# Locating a crystal with a set formation energy among crystals of space group Amm2

Sought: one of 12 crystals of space group Amm2 with a formation energy of -2.494 eV/atom, within 0.100 eV/atom. Candidates are calculated one at a time with PBEsol in the unnamed plane-wave code. The volume per atom of each candidate, known from earlier calculations, is listed below.

| candidate | volume per atom (Å³) |
|---|---|
| ZrHf3S8 | 19.82 |
| ZrHfPb2O6 | 14.33 |
| BaCaZr2O6 | 14.30 |
| SrCa5GeSnO2 | 21.84 |
| Cr2TeSe | 19.27 |
| InAgSn | 22.43 |
| Y2Mn2AlSb | 20.34 |
| Al4CoNiPt2 | 13.02 |
| KHf2FeO6 | 13.69 |
| Si5Sn3 | 24.89 |
| Hf2TiTaN2 | 13.83 |
| Y2AlFe2Sb | 19.28 |

Earlier results for crystals of space group Amm2 show that a larger volume per atom mostly goes with a higher formation energy. This guides the choice of candidates.

For Si5Sn3, the first candidate, the formation energy is 0.145 eV/atom. Too high. Next is a crystal with a smaller volume per atom: ZrHfPb2O6, at 14.33 Å³. It gives -2.546 eV/atom. That is close enough to the target, and this crystal is the one looked for.